On the biaxial strain in the (001) plane required for a prescribed mean nearest-neighbour distance of BaS (rock salt)

The question addressed here is at which biaxial strain in the (001) plane the mean nearest-neighbour distance of BaS (rock salt) reaches 3.176 Å, within 0.001 Å. It is answered by PBE+D3(BJ) calculations in SIESTA 5.4.2. The available runs are restricted to 0, +0.8, +1.6 and +2.4 %, and no intermediate settings can be computed.

At 0 %, the first calculation yields 3.191 Å.
The search began at an extreme of the available settings. The value obtained there was too high, which leaves only settings on one side. Of these, +0.8 % is taken next and gives 3.184 Å.
Linear estimation from the last two results places the target near +1.71 %. The closest setting available is +1.6 %, where the value is 3.176 Å.
Since this is within the tolerance, the search terminates here, having required three runs.